### Share of Th replaced by Y as a means of setting the mean nearest-neighbour distance of ThN (rock salt)

The aim is to identify the share of Th replaced by Y for which ThN (rock salt) exhibits a mean nearest-neighbour distance of 2.4328 Å within 0.0070 Å. The calculations employ PBEsol as implemented in the unnamed code. The available runs are restricted to settings of 0, 25, 50, 75 and 100 %.

A first calculation is made at 75 %, giving 2.4692 Å.

Because the value is too high and one run alone does not reveal which way to proceed, a second calculation at 100 % is carried out. It returns 2.4282 Å.

With this result inside the tolerance, the search is complete after two runs in total.

The interpolated setting for exactly 2.4328 Å is approximately 97.2 %.